# A screen of crystals that contain magnesium by effective electron mass

We looked for a crystal among 10 crystals that contain magnesium whose effective electron mass is 0.086 mₑ, with a tolerance of 0.020 mₑ. Each candidate was calculated in turn with r2SCAN in VASP.

The table below lists the band gap of each candidate, taken from earlier calculations.

| candidate | band gap (eV) |
|---|---|
| NaMgGaO3 (C2/c) | 2.9 |
| MgCdWGeO6 (R3) | 1.9 |
| K3Mg2CdF9 (P-3m1) | 6.3 |
| MgZn5Se3S3 (P3m1) | 2.2 |
| MgGaInO4 (R3m) | 2.7 |
| Mg4AsBrCl4 (Amm2) | 3.0 |
| Mg2SiGeN4 (Pc) | 4.1 |
| NaMgAlSe3 (C2/c) | 1.9 |
| RbMgBi (P4/nmm) | 0.8 |
| MgZnCd3Te4Se (C222) | 1.4 |

Previous results for crystals that contain magnesium suggest that the band gap and the effective electron mass tend to rise together: a larger band gap mostly means a larger effective electron mass. We let this guide our choice. The first candidate is NaMgGaO3, and its effective electron mass comes out as 0.350 mₑ. Since this is too high, the next candidate should have a smaller band gap. We chose MgCdWGeO6 (1.9 eV) and got 1.205 mₑ. Against our rule of thumb, MgCdWGeO6 ends up further from the target. This shows that the band gap is not the only thing that counts, so we continued the search. Since the value exceeds the target, RbMgBi comes next, with a smaller band gap of 0.8 eV. It gives 0.095 mₑ. Since this is within the tolerance of the target, we can stop here.